One candidate at a time, the effective hole mass of 13 crystals of space group Cm is calculated with vdW-DF-C09 in SIESTA until one lies within 0.04 mₑ of 0.28 mₑ. For each candidate, the minimum direct gap is already known from earlier calculations:

| candidate | minimum direct gap (eV) |
|---|---|
| MgZnCd2S4 | 1.719 |
| ScGa5N6 | 2.094 |
| MgZnCd2Se4 | 1.113 |
| Cd4HgSe5 | 0.303 |
| YGa5N6 | 1.710 |
| Cd4HgTe5 | 0.467 |
| Cd4HgS5 | 0.823 |
| WMoTe2S2 | 1.227 |
| Ba2SrTi3O9 | 2.247 |
| Al3B3P2N4 | 1.597 |
| MgZnCd2Te4 | 1.146 |
| Ga7InAs3P5 | 0.882 |
| Al7InAs3P5 | 1.573 |

The choice draws on earlier results for crystals of space group Cm: those with a larger minimum direct gap mostly show a larger effective hole mass.

The first candidate is ScGa5N6, with an effective hole mass of 1.21 mₑ.

Too high. Next comes Ga7InAs3P5, whose minimum direct gap is smaller, at 0.882 eV, and its result is 0.14 mₑ.

According to a straight line through the last two points, a minimum direct gap of about 1.041 eV should meet the target. The closest remaining choice, MgZnCd2Se4 at 1.113 eV, gives 0.27 mₑ.

With this result, the crystal sought has been found.